## Biaxial strain in the (001) plane required for a given density of Nb2Pd3Se8 (Pbam)

For Nb2Pd3Se8 (Pbam), the biaxial strain in the (001) plane is varied until the calculated density equals 6.30 g/cm³ within 0.02 g/cm³. All runs use r2SCAN in VASP. Calculations are available only at the following settings: -2, -1, 0, +1 and +2 %.

The search begins at -2 %, which gives 6.43 g/cm³. With the result too high, the next setting is chosen on the side indicated by physics: stretching a crystal usually lowers its density. The run at -1 % returns 6.31 g/cm³. The result agrees with the target of 6.30 g/cm³ within the tolerance, so no further runs are needed.